For TaNb2N3 (P-6m2), find the biaxial strain in the (0001) plane that gives a density of 10.290 g/cm³, within 0.030 g/cm³. Method PBEsol, program VASP. Runs are possible only at 0, +0.75, +1.5 and +2.25 %.

Beginning at 0 %: 10.624 g/cm³.

Because stretching a crystal usually lowers its density and the current value is too high, +1.5 % is tried next. It gives 10.367 g/cm³.

A straight line through the last two results points to about +1.95 %. +2.25 % is the nearest setting and gives 10.241 g/cm³.

No match. The target of 10.290 g/cm³ sits between the results for the adjacent settings +1.5 % and +2.25 %, both outside tolerance. +2.25 % is closest with 10.241 g/cm³. A straight line between the two results meets the target at roughly +1.96 %.